**Finding the biaxial strain in the (110) plane that gives SiC (zinc blende) a chosen volume per atom**

Which biaxial strain in the (110) plane yields a volume per atom of 10.905 Å³ (within 0.030 Å³) for SiC (zinc blende)? We answer with PBE calculations in GPAW 26.7.0. Only 0, +1, +2 and +3 % are available as settings for the runs.

At +1 %, the first calculation yields 10.732 Å³.

We know that stretching a crystal usually gives it more volume. With the current value too low, this points to +2 %, which yields 10.918 Å³. With this run the target 10.905 Å³ is met within the tolerance. The search is complete after two runs.